Calculations with r2SCAN+D3(BJ) (GPAW) were used to establish which biaxial strain in the (0001) plane brings the volume per atom of GaSe (P-6m2) to 24.9 Å³, with a tolerance of 0.1 Å³. Only the settings 0, +1.2, +2.4 and +3.6 % were accessible in the calculations.

A value of 25.6 Å³ is obtained in the first run, at +3.6 %. So far the result is too high, and stretching a crystal usually gives it more volume. The search therefore moves to +2.4 %, where the value is 25.3 Å³. A straight line through the last two runs reaches the target at about +0.8 %. The nearest available setting is +1.2 %, which gives 24.9 Å³. The result meets the target of 24.9 Å³ within the tolerance, which ends the search.